Using PBE in ABINIT 10.8.3, we calculate the electron affinity of 9 films that contain tellurium one by one until a value of 3.428 eV, within 0.060 eV, is found. Values of the band gap are already available for all candidates from earlier calculations and are summarized in the following table.

| candidate | crystal structure | film | band gap (eV) |
|---|---|---|---|
| MgTe(10-10) | wurtzite | 4.0 Å | 2.854 |
| BaTe(110) | rock salt | 7.5 Å | 0.887 |
| Na2Li4Te3(110) | – | 8 Å, Li at the surface | 2.050 |
| Na2Te(110) | – | 8 Å, Na at the surface | 1.846 |
| Pb5Te2Se3(100) | C2/m | 6.5 Å | 0.355 |
| Ba2Te3(110) | I4_1md | 9.4 Å | 0.959 |
| Na2Ag4Te3(110) | – | 8 Å, Ag at the surface | 0.312 |
| Sc2GeTe3Se(010) | Imm2 | 5.9 Å | 0.527 |
| K4Na2Te3(110) | – | 8 Å, K at the surface | 1.775 |

For films that contain tellurium, earlier results indicate that the electron affinity is mostly smaller when the band gap is larger. The search makes use of this.

Starting with Sc2GeTe3Se(010), we obtain an electron affinity of 4.188 eV.

This is too high, so a crystal with a larger band gap comes next: Ba2Te3(110), whose band gap is 0.959 eV. It gives 3.424 eV.

This crystal is therefore the one that was sought, and the search ends after two runs.